At which biaxial strain in the (0001) plane does the mean nearest-neighbour distance of HfTi2V2N5 (R3m) attain 2.130 Å, within a tolerance of 0.001 Å? This question is addressed by PBE calculations in VASP. The set of settings at which runs were possible comprises -1.6, -0.8, 0, +0.8 and +1.6 % and no others.

The first run, at -0.8 %, gives 2.112 Å. The current value is too low. As stretching a crystal usually moves its atoms apart, the appropriate next setting is 0 %, for which the calculation returned 2.121 Å. A linear estimate based on the last two runs places the target near +0.80 %. The closest available setting is +0.8 %, which yields 2.126 Å. A linear estimate from the last two runs gives about +1.44 %. The nearest setting that can be used is +1.6 %, yielding 2.130 Å. The value thus meets the target of 2.130 Å within the stated tolerance, and the search ends here after four runs.